# Searching crystals of four elements for a wanted formation energy

We search 12 crystals of four elements for a formation energy of -0.774 eV/atom, within 0.080 eV/atom. Each candidate needs its own calculation. These use PBEsol in VASP 6.6.1. Previous calculations provide the mean nearest-neighbour distance for all candidates. They are listed in the following table.

<table>
<tr><th>candidate</th><th>structure</th><th>mean nearest-neighbour distance (Å)</th></tr>
<tr><td>NiCuTeSe</td><td>R3m</td><td>2.5112</td></tr>
<tr><td>ZrWMo4N6</td><td>P3m1</td><td>2.1630</td></tr>
<tr><td>CaMgMn3O8</td><td>Cm</td><td>1.9122</td></tr>
<tr><td>SrAg2BiP</td><td>I4mm</td><td>2.7755</td></tr>
<tr><td>SnPb2TeS2</td><td>Immm</td><td>2.9446</td></tr>
<tr><td>Zn7CdTe2S6</td><td>P3m1</td><td>2.3672</td></tr>
<tr><td>AlIn6As3P4</td><td>R3m</td><td>2.5304</td></tr>
<tr><td>ZrTi2Pb3O9</td><td>P4/mmm</td><td>2.1275</td></tr>
<tr><td>KInP2O7</td><td>C2</td><td>1.7004</td></tr>
<tr><td>AlGa2InSb4</td><td>R3m</td><td>2.6723</td></tr>
<tr><td>Ti2TaNbSi8</td><td>Cm</td><td>2.5032</td></tr>
<tr><td>TaNb2VN4</td><td>Pmm2</td><td>2.1566</td></tr>
</table>

The choice is guided by earlier results for crystals of four elements. In those, the mean nearest-neighbour distance and the formation energy mostly increase together. A larger mean nearest-neighbour distance therefore points to a higher formation energy.

First comes ZrTi2Pb3O9. The calculated formation energy is -2.425 eV/atom.

This is too low. So we pick a crystal with a larger mean nearest-neighbour distance: SrAg2BiP, with 2.7755 Å. It gives -0.360 eV/atom.

A linear estimate from the last two results points to a mean nearest-neighbour distance near 2.6456 Å. The closest remaining candidate is AlGa2InSb4 (2.6723 Å). The result is -0.087 eV/atom.

Here the rule of thumb does not hold. The result for AlGa2InSb4 went the wrong way. The mean nearest-neighbour distance is not the only thing that counts. We try further candidates. We are above the target. Next is Zn7CdTe2S6, with a smaller mean nearest-neighbour distance of 2.3672 Å. Its result is -0.626 eV/atom.

By a straight line through the last two results, we need a mean nearest-neighbour distance of about 2.2834 Å. ZrWMo4N6 has 2.1630 Å, the nearest value left. Its result is -0.730 eV/atom.

This is the crystal we were looking for. The search stops here.